This search finds the biaxial strain in its plane that brings the electron affinity of WMoTe4 (single layer) to 3.76 eV, with a tolerance of 0.02 eV. All runs were done with PBEsol in GPAW. Only the settings 0, +0.8, +1.6 and +2.4 % can be used here, so any value in between has to be judged from these runs.

The first run, at 0 %, gives 3.67 eV. Starting from an extreme setting, the first result was too low. Settings on that side are exhausted by definition, so we move inward to +0.8 %. The result there is 3.77 eV.

That meets the target within the tolerance, which ends the search after two runs. An interpolation between the runs places an exact 3.76 eV at about +0.720 %.